Which of 11 films with (010) faces has an ionisation energy of 5.400 eV, within 0.100 eV? We calculate the ionisation energy for one candidate at a time with HSE06@PBE in GPAW 26.7.0. The geometries come from an earlier relaxation with PBE. We already know the band gaps from earlier calculations. They are:

\begin{tabular}{lrrr}
\hline
candidate & crystal structure & film & band gap (eV) \\
\hline
AlBN2(010) & Cm & 5.4 Å & 3.316 \\
MgZnO2(010) & Pmc2\_1 & 11.4 Å & 3.749 \\
Cs4RbF5(010) & C2/m & 6.4 Å & 5.767 \\
BiSI(010) & Pnma & 8.3 Å & 2.879 \\
Ag2GeS3(010) & Cmc2\_1 & 7.0 Å & 2.371 \\
AlGa5P6(010) & Cm & 5.8 Å & 1.153 \\
NbBiO4(010) & P2/c & 11.5 Å & 4.104 \\
AlGaInAs3(010) & Imm2 & 6.2 Å & 0.883 \\
MgSn2O3(010) & P2\_1/m & 8.0 Å & 2.358 \\
SiO2(010) & Cc & 13.2 Å & 3.500 \\
Ga2SiGeO7(010) & Cm & 4.1 Å & 2.126 \\
\hline
\end{tabular}

Earlier results on films with (010) faces show band gap and ionisation energy rising together in most cases. So a larger band gap points to a higher ionisation energy. The first candidate is Cs4RbF5(010). Its ionisation energy comes out as 6.633 eV. Since the value is too high, the next candidate has a smaller band gap. That is MgZnO2(010), with 3.749 eV. Its result is 7.775 eV. The result for MgZnO2(010) went the wrong way. The band gap does not fully control the result. The search continues. We need to come down, so we choose AlGaInAs3(010), whose band gap is smaller, at 0.883 eV. This gives 5.377 eV. This is the crystal we looked for.